Exercise: choosing from films with (100) faces by work function

Out of 11 films with (100) faces, the aim was to find one with a work function of 3.566 eV, allowing 0.040 eV. Candidates were calculated one after another with PBEsol in GPAW.

Earlier calculations had given the mean nearest-neighbour distance for every candidate. These values are collected in the following table.

| candidate | crystal structure | film | mean nearest-neighbour distance (Å) |
|---|---|---|---|
| Ti2SiGe(100) | Pmn2_1 | 3.7 Å | 2.53 |
| KCo2SbAs(100) | I4mm | 5.7 Å | 2.50 |
| TaNbP2(100) | Imm2 | 5.0 Å | 2.44 |
| TaNbAsP(100) | Imm2 | 6.7 Å | 2.47 |
| CuSnO2(100) | P4/nmm | 7.7 Å | 2.01 |
| TiNb(100) | Cmmm | 9.7 Å | 2.72 |
| WSiGe(100) | C2/m | 4.0 Å | 2.54 |
| ZrHfSi2(100) | Pmn2_1 | 7.5 Å | 2.54 |
| W3Mo2Si10(100) | C2/m | 8.3 Å | 2.55 |
| TiSiGe(100) | Fdd2 | 7.3 Å | 2.51 |
| Y2AlSi2(100) | Immm | 6.1 Å | 2.67 |

The choice was guided by earlier results for films with (100) faces: among them, a larger mean nearest-neighbour distance mostly came with a smaller work function.

The first candidate was ZrHfSi2(100), whose work function came out as 3.628 eV. Since the last result was too high, a candidate with a larger mean nearest-neighbour distance was taken. For W3Mo2Si10(100) (2.55 Å), 4.546 eV was obtained. Contrary to the rule of thumb, the value for W3Mo2Si10(100) lay further from the target, which showed that mean nearest-neighbour distance alone did not decide the outcome. We continued. Being too high, the result led to the choice of TiNb(100), a crystal with a larger mean nearest-neighbour distance of 2.72 Å, which yielded 3.542 eV. With the value inside the tolerance around the target of 3.566 eV, this crystal was the answer, found after three runs.